## Screen of crystals that contain tellurium by minimum direct gap

Among 9 crystals that contain tellurium, one with a minimum direct gap within 0.10 eV of 1.47 eV is sought. Calculations with TASK in GPAW are run for one candidate at a time. Before these calculations, the crystal structures had been relaxed with r2SCAN+D3(BJ). Already available for all candidates is the mean atomic mass, given in this table.

```
candidate           mean atomic mass (u)
Sb4Te4SeS (P2/m)                  110.85
Bi4Te4SeS (P2/m)                  145.74
MgTe (R-3m)                        75.95
BeTe (P-3m1)                       68.31
HgTe (P3_221)                     164.09
ZnTe (R-3m)                        96.49
ScSbTe2Se (P2_1/m)                100.18
Ga2TeSe (P6_3mc)                   86.50
TeI2 (rutile)                     127.13
```

Earlier results for crystals that contain tellurium show that those with a higher mean atomic mass mostly have a smaller minimum direct gap. This guides the choice of candidates. For ZnTe, the first candidate, the result is 1.85 eV. That is too high, so a crystal with a higher mean atomic mass comes next: Sb4Te4SeS, with 110.85 u. It gives 0.59 eV. Drawing a straight line through the last two points, the target lies near a mean atomic mass of 100.82 u. The closest candidate left is ScSbTe2Se, at 100.18 u, with a result of 1.54 eV. With this result, the search has found its crystal.